The task is to find, among 12 films with (100) faces, one with an ionisation energy of 6.094 eV, within 0.100 eV. Candidates are calculated one by one with LDA in GPAW. A relaxation with r2SCAN preceded these calculations. From earlier calculations, the band gap is known for every candidate. It is listed below.

| candidate | crystal structure | film | band gap (eV) |
|---|---|---|---|
| ZrO2(100) | P4_2/mnm | 9.7 Å | 3.849 |
| AlIn2As3(100) | I-4m2 | 6.3 Å | 0.333 |
| LiC(100) | Immm | 5.4 Å | 3.272 |
| GeO2(100) | rutile | 6.6 Å | 2.379 |
| InCl(100) | Cmcm | 8.6 Å | 1.742 |
| Si2Sn(100) | I-4m2 | 8.2 Å, H-capped | 0.745 |
| Cs2PdI6(100) | I4/mmm | 17.7 Å | 0.464 |
| ZrSO(100) | P4/nmm | 9.0 Å | 1.567 |
| GaIn2SbAs2(100) | Imm2 | 8.6 Å | 0.843 |
| BSbO4(100) | I-4 | 12.0 Å | 2.245 |
| Ga3Sb2As(100) | I-4m2 | 4.2 Å | 0.717 |
| InI(100) | Cmcm | 4.7 Å | 2.106 |

In films with (100) faces, the ionisation energy is mostly higher where the band gap is larger. Earlier results show this, and we use it to choose. The search begins with GeO2(100), whose ionisation energy is 8.749 eV. Since the result is too high, the next candidate has a smaller band gap. This is Cs2PdI6(100), with 0.464 eV. Its result: 6.057 eV. The tolerance is met, so this is the crystal we wanted.